Question: which of 12 sheets that contain bismuth has an ionisation energy of 5.73 eV, within 0.05 eV? The ionisation energy is calculated for one candidate at a time with r2SCAN+rVV10 in VASP 6.6.1. Structures used here had been relaxed beforehand with r2SCAN+D3(BJ). Known values of the band gap, from earlier calculations, are as follows.

```
candidate                       form  band gap (eV)
AgBiCl2O                single layer            1.3
LuBiS2O                     2 layers            0.8
SrBiS2F                     2 layers            0.9
Bi2S3                   single layer            1.4
BiSbTeSe2    turned 180°, Se over Se            1.0
Bi2Te2S                     2 layers            0.9
BiSb5Te9                    2 layers            0.6
Bi2S2O                      2 layers            0.9
Bi2Sb2Te5Se                 2 layers            0.6
Bi2Se3                  single layer            1.2
Bi2Te3                      3 layers            0.8
BiSb3Te2Se4             single layer            1.1
```

Among sheets that contain bismuth, a larger band gap has mostly gone with a higher ionisation energy in earlier results, and the search uses this as a guide. Bi2S3 was calculated first and gives 6.65 eV. That is too high, so a crystal with a smaller band gap is next: BiSbTeSe2, with a band gap of 1.0 eV. It gives 5.71 eV. This is the crystal the search was looking for, so it ends here.